Search among crystals of space group Pm for a chosen mean nearest-neighbour distance

Among 13 crystals of space group Pm, one is sought whose mean nearest-neighbour distance lies within 0.04 Å of 2.52 Å. Candidates are calculated one after the other, using PET-MAD-S 1.6 in UPET.

The mean atomic mass is available for all candidates before the search. The list follows.

```
candidate    mean atomic mass (u)
Hf2Ge3SnN8                     58
Al2GaBN4                       24
BaSrTi2O6                      42
AlW2Mo3                       114
InCuSeS                        72
AlAgSe2                        73
AlGa7Sb3As5                    78
TiSi2Ge3N8                     31
Si4GeC                         33
GaIn3P4                        67
Ta2W2Si5Ge3                    91
Cd3Sn2PbS6                     81
Al2Ga4SbP5                     51
```

For crystals of space group Pm, the mean atomic mass and the mean nearest-neighbour distance mostly rise together. Earlier results show this. The choice of the next candidate follows it. First candidate: TiSi2Ge3N8, with a mean nearest-neighbour distance of 1.78 Å. This is too low. A crystal with a higher mean atomic mass is next: Ta2W2Si5Ge3, with 91 u. It gives 2.64 Å. A linear estimate from the last two results gives a mean atomic mass of about 83 u. The closest remaining candidate is Cd3Sn2PbS6, at 81 u. The result is 2.72 Å. The result for Cd3Sn2PbS6 moved away from the target, against the rule of thumb. The mean atomic mass is not all that counts. A crystal with a lower mean atomic mass is needed because the last value is too high. The choice falls on GaIn3P4 (mean atomic mass 67 u), which gives 2.46 Å. The last two points, joined by a straight line, reach the target near a mean atomic mass of 70 u. InCuSeS is the nearest candidate left (72 u). It gives 2.38 Å. InCuSeS did not behave as the rule of thumb expects. Its result went further from the target. So the mean atomic mass alone does not decide. Since the result is too low, AlGa7Sb3As5 comes next. Its mean atomic mass of 78 u is higher. The calculation gives 2.49 Å. The search ends with this crystal, after six runs. Its result is within the tolerance.